At which share of Si replaced by C does the transverse speed of sound of Si (diamond) reach 8.4 km/s, within 0.3 km/s? Calculations with PET-OMAD-S in UPET are used to find out. No setting other than 0, 62.5, 87.5 and 100 % is available for a run.

Starting at 0 %, the calculation returns 4.7 km/s. A value too low at the extreme setting leaves settings on one side only. Of these, 87.5 % comes next. Its result is 9.5 km/s. By a linear estimate from the two most recent runs, the target lies at about 67 %. At 62.5 %, the nearest available setting, the result is 8.4 km/s. With the target at 8.4 km/s, the result falls within the tolerance. The search therefore stops.